## Locating the share of Ge replaced by Si at which NbCoGe (half-Heusler) reaches a target longitudinal speed of sound

At which share of Ge replaced by Si does the longitudinal speed of sound of NbCoGe (half-Heusler) reach 6.60 km/s, within 0.04 km/s? This is answered with PBEsol calculations in VASP. The available settings are limited to 0, 25, 50, 75 and 100 %.

First run, at 0 %: 6.39 km/s. The first run used the setting at one end of the range, and its value came out too low. That leaves only the settings on one side, so 50 % is tried next. It gives 6.79 km/s. A straight line through the last two runs reaches the target at about 26 %. The nearest available setting, 25 %, gives 6.58 km/s. The run at 25 % meets the target of 6.60 km/s with 6.58 km/s, after three runs.